The question was at which pressure the mean nearest-neighbour distance of CdSnO2 (P4mm) reaches 2.1866 Å, within 0.0010 Å. We answered it with PET-OMat-S+D3(BJ) calculations in UPET. Calculations could be set up at 0, 1.5, 3 and 4.5 GPa and at no other settings.

At 1.5 GPa, the first calculation gave 2.2022 Å. Because pressure usually brings the atoms closer together and the last result was too high, the next setting followed directly: 3 GPa. Its run gave 2.1927 Å. Following a straight line through the last two points, the target should be reached near 4.0 GPa. We used 4.5 GPa, the nearest available setting, and obtained 2.1866 Å. This was close enough to 2.1866 Å, which ended the search after three runs.